We determine, through calculations with PBEsol in GPAW, the strain along [010] under uniaxial stress at which the band gap of Ge3SnO8 (Cmmm) equals 1.079 eV within 0.010 eV. Runs were possible at -2.4, -1.2, 0, +1.2 and +2.4 % and at no other settings, which limits the question to these points.

The first run, at 0 %, gives 1.133 eV.

Since the value is too high and one point gives no direction, we try -2.4 % next, which yields 1.243 eV.

From the last two runs, a linear estimate puts the target at roughly +1.2 %. At +1.2 %, the closest setting available, the result is 1.082 eV.

This lies within the tolerance, so the search ends here.

Taken together, the runs form the sequence shown in the table below, from first to last.

```
strain (%),band gap (eV)
0,1.133
-2.4,1.243
1.2,1.082
```